**Search among crystals of three elements for a given minimum direct gap**

Among 9 crystals of three elements, one with a minimum direct gap of 2.293 eV within 0.100 eV is sought. GLLB-SC calculations in GPAW, one candidate at a time. Geometries come from a relaxation with rev-vdW-DF2.

Candidates and their known mean atomic mass:

| candidate | structure | mean atomic mass (u) |
|---|---|---|
| HgPbS2 | P3m1 | 118 |
| Ge2NF | Aem2 | 45 |
| In2BrCl | Amm2 | 86 |
| ScB2N3 | Fmm2 | 18 |
| TlAuI4 | P2_1/c | 151 |
| AlB2N3 | Cmcm | 15 |
| Tl2SnTe3 | C2/m | 152 |
| ZrPtS4 | P-3m1 | 69 |
| GeSnS2 | Pmn2_1 | 64 |

For crystals of three elements, earlier results link a higher mean atomic mass mostly to a smaller minimum direct gap. The choice of candidates follows this.

Candidate 1 is TlAuI4, with a minimum direct gap of 0.418 eV.

Since the target is undershot, the next candidate is In2BrCl, whose mean atomic mass is lower at 86 u, and it returns 2.276 eV.

This crystal is the one looked for, and the search ends here.